### Finding the strain along [001] under uniaxial stress that gives B2PN (Cm) a chosen volume per atom

For B2PN (Cm), a volume per atom of 9.74 Å³ is targeted, with a tolerance of 0.01 Å³. The strain along [001] under uniaxial stress is varied, and each setting is calculated with PBE+D3 in SIESTA 5.4.2. Each calculation must use one of the settings -2.4, -1.2, 0, +1.2 and +2.4 %. Settings outside this list are not available.

The search begins at 0 %, which gives 9.80 Å³. The last result was too high. The correction follows from the fact that stretching a crystal usually gives it more volume. The next run was made at −2.4 %. This gave 9.67 Å³. Drawing a straight line through the last two points places the target near −1.1 %. At −1.2 %, the nearest setting, the result is 9.74 Å³. This result lies within the tolerance, so the search ends here.